Screening crystals of space group C222 by mean nearest-neighbour distance

Here the question is which of 15 crystals of space group C222 has a mean nearest-neighbour distance of 2.48 Å, within 0.04 Å. To answer it, I calculate the mean nearest-neighbour distance with PBEsol in VASP, one crystal at a time.

The mean atomic mass of each candidate is already known and is listed below.

```
candidate,mean atomic mass (u)
Y3AlGaIn3N8,51.2
Al3SbAs2,58.8
Hf2CoPt3Si4,111.3
Ge2BiSb3Te8,124.3
TiTaSi3Ge,64.3
HfTi2VO8,37.8
Cr3Si4As2,46.5
SiGeSn2,84.5
InAlSb2,96.3
Ti2WSi6,49.8
Hf2TiRuO8,52.8
TiTa2Si6,64.3
AuPdBi4Sb4,162.6
Zr2CoNi3Si4,53.0
V2Zn3Al3,47.4
```

I choose the next candidate using a trend from earlier results: in crystals of space group C222, a higher mean atomic mass mostly comes with a larger mean nearest-neighbour distance.

My first calculation is for TiTaSi3Ge, and it gives 2.56 Å. Too high, so the next candidate should have a lower mean atomic mass. I pick Zr2CoNi3Si4, with 53.0 u, which gives 2.36 Å. From the last two results, a straight line suggests a mean atomic mass near 59.8 u. I take Al3SbAs2, the nearest of those left at 58.8 u, and obtain 2.50 Å. This crystal meets the requirement, so no further candidates need to be checked.